We sought the thickness of a film with (11-20) faces at which the minimum direct gap of In2AsP (P3m1) reaches 1.300 eV within 0.030 eV, using PBE calculations in GPAW. Calculations are available only at the following settings: 4.3, 6.4, 8.6 and 10.7 Å.

The first run, at 8.6 Å, gives 1.218 eV. The result is too low. Because one run does not reveal the trend, a further calculation at 10.7 Å was carried out, giving 0.964 eV. Since the last step increased the deviation, we turned to the other side, at 6.4 Å, which gives 1.301 eV. The tolerance is thus satisfied, and the search terminates after three runs.